CdSbS2Cl (Pnma): matching a target lattice parameter a through the share of Cd replaced by Hg

For CdSbS2Cl (Pnma), we looked for the share of Cd replaced by Hg at which the lattice parameter a was 8.78 Å, give or take 0.04 Å. We ran PBE in VASP at one setting after another. We restricted ourselves to 0, 25, 50, 75 and 100 %, because no calculations could be carried out at any other setting.

At 25 %, the first calculation gave 9.42 Å.
We were above the target and did not yet know the direction, so we tested 75 %. The result was 9.00 Å.
Still short of the target, we kept going in the same direction to 100 %. The result was 8.79 Å.
This met the target of 8.78 Å within the tolerance, so we stopped.